### Control of the strain normal to the plane of Pt2SiGe (Pmc2_1) by biaxial strain in the (001) plane

The target is a strain normal to the plane of 2.8 % ± 0.4 % for Pt2SiGe (Pmc2_1). The required biaxial strain in the (001) plane is found from PBE runs in VASP 6.6.1. The accessible settings are restricted to -3, -1.5, +1.5 and +3 %.

We begin at -1.5 % and obtain 1.7 %.

With the value too low, the next step follows from physics: a crystal that is stretched in a plane usually gets thinner across it. Hence -3 %, giving 3.7 %.

No available setting reaches the target of 2.8 % within tolerance. The results for the neighbours -3 % and -1.5 % lie on either side, with -3 % closest at 3.7 %. A straight line between them meets the target at about -2.3 %.